Target: transverse strain of -0.18 % for Y2TaNbO8 (C2), within 0.04 %. Setting to vary: strain along [001] under uniaxial stress. Calculations with MACE-MPA-0 in MACE. We can compute at -1.5, -0.75, +0.75 and +1.5 % and at no other settings.

At +1.5 % the value is -0.38 %. Value too low at this point. A crystal that is stretched in one direction usually shrinks across it, so we try -0.75 % next. The run gives 0.21 %. By a straight line through the last two points, the target lies at about +0.74 %. The run at +0.75 %, the closest setting available, gives -0.20 %. This is within the tolerance of the target. The search ends.